Here 12 crystals of the WC type are screened for a maximum zone-centre phonon frequency without LO shift of 285.5 cm⁻¹, with a tolerance of 10.0 cm⁻¹, by calculating one candidate after the other with PBEsol in GPAW. From earlier calculations, the volume per atom of each candidate is already known:

| candidate | volume per atom (Å³) |
|---|---|
| HfTe | 22.639 |
| AlHg | 20.131 |
| CoAg | 13.812 |
| NbC | 11.300 |
| ZnHg | 18.933 |
| TiCu | 13.817 |
| HfSe | 18.834 |
| HfS | 16.710 |
| TiAl | 16.230 |
| CuIr | 13.051 |
| TaC | 11.335 |
| PtMo | 14.990 |

Earlier results for crystals of the WC type show that those with a larger volume per atom mostly have a lower maximum zone-centre phonon frequency without LO shift, which helps guide the choice of the next candidate. First up is PtMo, with a result of 218.3 cm⁻¹. That is too low, so the next candidate should have a volume per atom that is smaller: CuIr, with 13.051 Å³. It gives 250.0 cm⁻¹. Being too low, this calls for a candidate with a volume per atom that is smaller. TaC, at 11.335 Å³, gives 526.0 cm⁻¹. Unfortunately this one ends without a hit. Every result so far, read together with the rule that steered the search, points to a volume per atom between 11.335 Å³ and 13.051 Å³, and none of the candidates we haven't tried yet lies in that range. For the record, CuIr came closest to 285.5 cm⁻¹ with 250.0 cm⁻¹.